## Adjusting the shear strain between [110] and [001] to reach a set mean nearest-neighbour distance in AlNi (CsCl type)

Using LAK in VASP, we determined the shear strain between [110] and [001] required for the mean nearest-neighbour distance of AlNi (CsCl type) to equal 2.4873 Å within 0.0030 Å. Runs are available at 0, +1.5, +3 and +4.5 % and at no other settings.

We began at +4.5 %, which yielded 2.4516 Å. The result at the limiting setting was too low, which left a single direction open for the search. The value obtained with +3 % was 2.4693 Å. A linear estimate based on the last two runs places the target near +1.5 %. We therefore calculated at +1.5 %, the closest available setting, and obtained 2.4870 Å. With this value inside the tolerance, the search was concluded.